## Identifying a crystal with the required mean nearest-neighbour distance among crystals that contain gallium

From a set of 12 crystals that contain gallium, a crystal with a mean nearest-neighbour distance of 2.4340 Å is sought, with a tolerance of 0.0100 Å. The mean nearest-neighbour distance is computed for one candidate at a time using PBEsol+D3(BJ) in GPAW 26.7.0. The mean atomic mass is already known for each candidate and is listed in the following table.

| candidate | structure | mean atomic mass (u) |
|---|---|---|
| GaN | rock salt | 42 |
| GaS | R-3m | 51 |
| AlGa2InP4 | P-4m2 | 51 |
| GaAlAs2 | P-4m2 | 62 |
| AlGa2As2P | Imm2 | 58 |
| GaAlSb2 | R3m | 85 |
| Li2Ga2TeS3 | C2 | 47 |
| Al2GaP3 | P3m1 | 36 |
| Ga4BiP3 | P-43m | 73 |
| GaInS2 | P-6m2 | 62 |
| GaSe | P6_3mc | 74 |
| GaBP2 | P-4m2 | 36 |

In earlier results for crystals that contain gallium, those with a higher mean atomic mass have mostly shown a larger mean nearest-neighbour distance. The search makes use of this relation when selecting candidates. For Ga4BiP3, the first crystal considered, the calculation gives 2.4185 Å. As the result is too low, a candidate with a higher mean atomic mass is taken next. For GaSe (74 u), the calculation gives 2.4388 Å. This crystal meets the criterion, and no further candidates need to be examined.